Which pressure gives Al2PBr (R-3m) a change in volume per atom of -2.1 %, within 0.1 %? We find out by calculation with PBE in VASP. Runs are available only at 0.5, 1, 1.5 and 2 GPa.

We begin at 1.5 GPa. The result is -2.9 %.

The value lies below the target. One point does not fix the direction. So we try 1 GPa next, which gives -2.0 %.

The target was -2.1 %. This result lies within the tolerance, so we stop after two runs.

An interpolation between runs places exactly -2.1 % at about 1.056 GPa.